The aim is to find, among 9 crystals of two elements, a crystal whose basal-plane Drude plasma energy is 4.3 eV within 0.2 eV. We calculate one candidate after another, using PBE in SIESTA.

For each candidate, the Fermi velocity is available from previous calculations and is listed below.

```
candidate        mean Fermi velocity (×10⁵ m/s)
Ba2N (R-3m)                                3.00
CuIr (WC type)                             2.98
Y2C (R-3m)                                 2.17
MgB2 (P6/mmm)                              8.31
MoC (WC type)                              5.51
LiPd (WC type)                             7.65
LiTi2 (I4/mmm)                             2.90
LiAg (I4_1/amd)                            8.89
RhRu (R-3m)                                5.92
```

Among crystals of two elements, a higher Fermi velocity has mostly gone together with a higher basal-plane Drude plasma energy in earlier results. This helps us decide which candidate to try. For the first candidate, LiPd, the calculation gives 7.0 eV. That is too high, so next comes a crystal with a lower Fermi velocity: MoC, whose Fermi velocity is 5.51 ×10⁵ m/s. It gives 4.3 eV. The value agrees with the target within the tolerance, and the search is complete after two runs.